The question addressed here is which of 10 crystals of space group R3 reaches an effective hole mass of 2.14 mₑ, allowing a deviation of 0.09 mₑ. Candidates were calculated singly with GLLB-SC in GPAW. The crystal structures used here had previously been relaxed with PBEsol.

Earlier calculations provide the band gap for every candidate, as given in the following table.

| candidate | band gap (eV) |
|---|---|
| Hf3Si3N8 | 4.92 |
| Al2GaInO6 | 5.46 |
| NaLiNb2O6 | 5.56 |
| Ca3Ga3Ge2SnH3 | 0.99 |
| Zn3TeS2 | 2.01 |
| Nb2PbO6 | 4.78 |
| TiCd2SnO6 | 4.23 |
| Cd6TeSeS4 | 1.80 |
| LiTi2BiO6 | 4.29 |
| B6PN5 | 5.51 |

Within crystals of space group R3, the band gap and the effective hole mass have mostly risen together in earlier results, those with a larger band gap having a larger effective hole mass. The next candidate is chosen accordingly.

Starting with Cd6TeSeS4, the result is 0.38 mₑ.

As the result falls short of the target, the search moves to a larger band gap. The next candidate, LiTi2BiO6 (4.29 eV), yields 2.17 mₑ.

The result falls within the tolerance, so this crystal is the one that was looked for, and the search ends after two runs.